We determine the biaxial strain in the (001) plane at which La2AlNiO6 (P4/mmm) has a density of 6.638 g/cm³. The tolerance is 0.007 g/cm³. Calculations use SevenNet-0 as implemented in SevenNet 0.13.0. Calculations are available only at -1, -0.5, 0, +0.5 and +1 %.

The first run, at −0.5 %, gives 6.738 g/cm³. The result to date is too high. The next step follows from the fact that stretching a crystal usually lowers its density. Setting 0 % gives 6.702 g/cm³. A linear estimate from the last two runs points to about +0.89 %. We run the closest available setting, +1 %. This yields 6.633 g/cm³. It matches 6.638 g/cm³ within the tolerance. The search ends after three runs.